Which of 8 crystals of space group Pmn2_1 has a formation energy of -2.61 eV/atom, within 0.09 eV/atom? Candidates are calculated one by one, using PBE in CP2K 2026.2.

The table below lists the mean nearest-neighbour distance of every candidate, as obtained in earlier calculations.

```
candidate  mean nearest-neighbour distance (Å)
WGeO4                                   1.9130
TiNbS4                                  2.4140
SiGe2                                   2.4384
V2CoRhGe2                               2.4372
CoPtSiGe                                2.3751
NiIrSi2                                 2.3649
TaNbO5                                  1.8762
ZrWO5                                   1.8964
```

Past results for crystals of space group Pmn2_1 suggest that a larger mean nearest-neighbour distance mostly means a higher formation energy, and this is used to guide the search.

First candidate: TaNbO5, giving a formation energy of -2.80 eV/atom.

This is below the target, so a crystal with a larger mean nearest-neighbour distance was chosen next: WGeO4, whose mean nearest-neighbour distance is 1.9130 Å. It gives -1.67 eV/atom.

The straight line through the two latest results meets the target at a mean nearest-neighbour distance of about 1.8824 Å. Among the remaining crystals ZrWO5, with 1.8964 Å, is closest, and its result is -2.63 eV/atom.

ZrWO5 meets the target with -2.63 eV/atom, after three runs.